Finding the strain along [1-100] under uniaxial stress at which TiAs (P6_3/mmc) reaches a target volume per atom

Which strain along [1-100] under uniaxial stress gives TiAs (P6_3/mmc) a volume per atom of 17.22 Å³, allowing 0.01 Å³? The answer comes from calculations with PET-MAD-S 1.6, run in UPET. Runs can only be done at -1.5, -1, -0.5 and 0 %. Nothing in between is available.

The first run, at 0 %, gives 17.31 Å³. The value so far is too high. Since stretching a crystal usually gives it more volume, the next run moves to -0.5 %, which gives 17.26 Å³. A straight line through the last two runs reaches the target at about -0.90 %. The nearest available setting is -1 %, which gives 17.22 Å³. This lies within the tolerance, and the search ends.